Calculations with LDA in VASP 6.6.1 are used to determine the volume per atom at which the pressure of Ga (fcc) equals -2.5 GPa, within 0.6 GPa. Only a limited set of settings is available for the calculations, namely 15.811, 16.499, 17.873, 18.562 and 19.248 Å³.

The first run, at 15.811 Å³, gives 6.2 GPa.

It is known that a smaller volume means a higher pressure. With the current value too high, the setting is therefore moved to 16.499 Å³, and 2.4 GPa is obtained.

Drawing a straight line through the two most recent results places the target at about 17.39 Å³. The calculation is carried out at 17.873 Å³, the setting closest to this, giving -2.7 GPa.

The result agrees with the target within the tolerance, so the search is stopped after three runs.